The goal is a distance to the site's neighbours of 2.196 Å for Zr2N (rutile), within 0.005 Å, by adjusting the share of Zr replaced by Nb. The runs below were done with PBEsol in VASP 6.6.1. Only the following settings can be run: 0, 6.25, 12.5 and 25 %.

At 25 % the result is 2.161 Å. The first run used a setting at one end of the range, and its value came out too low. That leaves only the settings on one side, so the next run uses 6.25 %. It gives 2.193 Å. That is within tolerance of the target, so the search stops here.